## Looking through crystals that contain titanium for a crystal with a given band gap

Using Quantum ESPRESSO 7.5 with rSCAN, we go through 9 crystals that contain titanium, one at a time, to find a band gap of 2.80 eV within 0.10 eV. Structural relaxation was done in a separate step with r2SCAN, ahead of these calculations.

The candidates and their mean atomic mass, which is known in advance, are as follows.

| candidate | mean atomic mass (u) |
|---|---|
| TiMn2 (P6_3/mmc) | 52.6 |
| TiMnO3 (R3c) | 30.2 |
| TiTaNbMo3 (Cmm2) | 101.6 |
| CdTiO3 (Pmc2_1) | 41.7 |
| HfTi2SiO8 (Pm) | 35.9 |
| CaTiO3 (Imma) | 27.2 |
| CaTiO3 (cubic perovskite) | 27.2 |
| TiRh (P4/mmm) | 75.4 |
| TiNbN2 (Pmm2) | 42.2 |

We let earlier results for crystals that contain titanium guide the choice. In those, the ones with a higher mean atomic mass mostly have a smaller band gap. Our first calculation is for TiNbN2, and it gives a band gap of 0.00 eV. We need to go up, so we try a lower mean atomic mass: CaTiO3 (Imma) at 27.2 u, which gives 2.74 eV. This crystal is the one we were looking for, and the search stops here.